**Searching over strain along [1-100] under uniaxial stress for a target volume per atom in PtTeSe (P3m1)**

The aim here is to find the strain along [1-100] under uniaxial stress that gives PtTeSe (P3m1) a volume per atom of 21.83 Å³, within 0.01 Å³. I ran the calculations with PBE+D3(BJ) in VASP. The settings are limited to -1, 0, +1 and +2 %, so any run has to use one of them.

My first run was at 0 %. It gave 21.78 Å³.

At this point the result was too low. It is known that stretching a crystal usually gives it more volume, and that told me which side to search on. The next setting was +1 %, with a result of 21.83 Å³. Since this lies within the tolerance, no further runs were needed. The search took two runs in total.